NbN (I4_1md): lattice parameter c against share of Nb replaced by Ta

Calculations with rSCAN in VASP 6.6.1 are used to find a suitable share of Nb replaced by Ta for NbN (I4_1md). The target is a lattice parameter c of 10.28 Å. The tolerance is 0.01 Å. Calculations are restricted to the settings 0, 25, 50, 75 and 100 %.

The starting setting is 0 %. The calculated value there is 10.36 Å. The first run used the setting at one end of the range, and its value is too high. Only settings on one side of it remain. The next run uses 25 %. It gives 10.33 Å. A linear estimate from the last two runs puts the target near 67 %. The closest setting that can be used is 75 %. It gives 10.27 Å. This value lies within the tolerance. The search is complete after three runs.